**Searching among crystals that contain antimony for a chosen minimum direct gap**

The aim is to find which of 12 crystals that contain antimony has a minimum direct gap of 2.84 eV, within 0.10 eV. The minimum direct gap is calculated for one candidate at a time, with PBE+D3 in GPAW. The structures were not relaxed at the level used here. They were relaxed beforehand with PBE. For all candidates, the mean atomic mass is known in advance. It is listed in the following table.

```
candidate	mean atomic mass (u)
AlGaSbP (R3m)	62
CaMg2Sb2 (P-3m1)	66
Al6SbAs4P (R3)	51
CsSbH2O4 (P2_1)	40
MgSbF5 (P2_1/c)	34
Ga6SbAs4P (R3)	73
Al2Ga4Sb3P3 (P-4m2)	66
InBSbP (P3m1)	70
Al3GaSb4 (P-43m)	80
Na2SbH2I (Pm)	49
GeSnSb4Te8 (P1)	121
Al2SbAs (R3m)	63
```

Earlier results for crystals that contain antimony point to a relation between mean atomic mass and minimum direct gap. A higher mean atomic mass mostly comes with a smaller minimum direct gap. The search is guided by this relation. The search starts with CaMg2Sb2, which gives 1.36 eV. A result that is too low calls for a lower mean atomic mass. The candidate MgSbF5 has 34 u. It yields 4.22 eV. Line through the last two results: mean atomic mass ≈ 49 u. Nearest candidate left is Na2SbH2I at 49 u. It gives 1.00 eV. A straight line through the last two results puts the target at a mean atomic mass of about 40 u. Of the crystals left, CsSbH2O4 comes nearest (40 u) and gives 2.87 eV. This crystal is therefore the one that was sought.